## Finding the biaxial strain in the (0001) plane at which SnS2 (CdI2 type) reaches a target minimum direct gap

Sought: the biaxial strain in the (0001) plane that brings the minimum direct gap of SnS2 (CdI2 type) to 2.347 eV, within 0.030 eV. Each run uses GLLB-SC in GPAW. The calculations start from structures already relaxed with PBE+D3(BJ). Runs are restricted to -1.6, -0.8, 0, +0.8 and +1.6 %, and the search is confined to these settings.

The first run, at 0 %, gives 2.867 eV.
Too high, but the direction is not yet clear from a single run. A second run at +1.6 % gives 2.365 eV.
This is within the tolerance. The search is complete after two runs.